The question: which of 12 crystals of two elements has a volume per atom of 25.429 Å³, within 0.700 Å³? The volume per atom is calculated with PET-OMat-S+D3(BJ) in UPET, one candidate at a time.

We already know the mean atomic mass of every candidate. It is listed below:

<table>
<tr><th>candidate</th><th>mean atomic mass (u)</th></tr>
<tr><td>GaTe (R3m)</td><td>98.7</td></tr>
<tr><td>ScN (WC type)</td><td>29.5</td></tr>
<tr><td>ZnSe (zinc blende)</td><td>72.2</td></tr>
<tr><td>HfCl4 (C2/c)</td><td>64.1</td></tr>
<tr><td>Nb3Br8 (R-3m)</td><td>83.5</td></tr>
<tr><td>SbO2 (C2/c)</td><td>51.3</td></tr>
<tr><td>BaCl2 (Pnma)</td><td>69.4</td></tr>
<tr><td>Y2O3 (R3m)</td><td>45.2</td></tr>
<tr><td>LiBr (rock salt)</td><td>43.4</td></tr>
<tr><td>Ag2S (antifluorite)</td><td>82.6</td></tr>
<tr><td>AsF5 (I4/m)</td><td>28.3</td></tr>
<tr><td>PbBr4 (P-43m)</td><td>105.4</td></tr>
</table>

For crystals of two elements, mean atomic mass and volume per atom tend to rise together. A higher mean atomic mass mostly means a larger volume per atom. This trend steers the search.

The search begins with GaTe, which gives 29.770 Å³. The result is too high. Nb3Br8 has a lower mean atomic mass, namely 83.5 u. It comes out at 25.903 Å³. This is the crystal we were looking for. Its result matches the target, 25.429 Å³.